This workflow looks for the pressure that brings the band gap of MoSe2 (P6_3/mmc) to 1.20 eV, with a tolerance of 0.01 eV. The calculations use G0W0@HSE06 in VASP. The crystal structures used here were relaxed beforehand with r2SCAN+D3(BJ). No run can be made at settings other than 0, 1, 2 and 3 GPa.

The first run, at 0 GPa, gives 1.34 eV.

The first run used the setting at one end of the available range, and its result was too high. Only settings on one side of it remain, so the next run uses 1 GPa, which gives 1.26 eV.

From the last two runs, a linear estimate puts the target at about 1.8 GPa. The run is made at 2 GPa, the nearest available setting, and gives 1.19 eV.

With this result inside the tolerance, the workflow stops, having used three runs in total.